Target: band gap of KMgF3 (cubic perovskite) equal to 7.196 eV within 0.020 eV, varying biaxial strain in the (001) plane. Method RPBE, code PySCF. The input structures are PBE-relaxed. There are no runs outside 0, +1.2, +2.4 and +3.6 %, so intermediate settings cannot be checked.

I began at 0 % and got 7.323 eV. Too high at the extreme setting means the remaining settings are all on one side. The next run uses +1.2 % and returns 7.198 eV. This meets the target within the tolerance. Total: two runs.